The target is a lattice parameter a of 6.19 Å, with a tolerance of 0.03 Å. The candidates are 10 crystals with the half-Heusler structure. The lattice parameter a comes from PBEsol calculations in the unnamed plane-wave code, one crystal at a time. The table below gives the known mean atomic mass of every candidate.

\begin{tabular}{lr}
\hline
candidate & mean atomic mass (u) \\
\hline
LuNiSb & 118.5 \\
LiMgBi & 80.1 \\
NiSnSb & 99.7 \\
GdPtSb & 158.0 \\
PtIrSi & 138.5 \\
InAuPd & 139.4 \\
HfRhSb & 134.4 \\
TiPdSi & 60.8 \\
VNiSi & 45.9 \\
HfRhBi & 163.5 \\
\hline
\end{tabular}

Among crystals with the half-Heusler structure, those with a higher mean atomic mass mostly have a larger lattice parameter a. The search uses this as a guide.

VNiSi is calculated first. It gives 5.42 Å. This is too low. A crystal with a higher mean atomic mass is next: HfRhSb, with 134.4 u. It gives 6.23 Å. The result is above the target. The next candidate should have a lower mean atomic mass. LuNiSb, at 118.5 u, gives 6.18 Å. That is close enough to 6.19 Å. This crystal is the one looked for.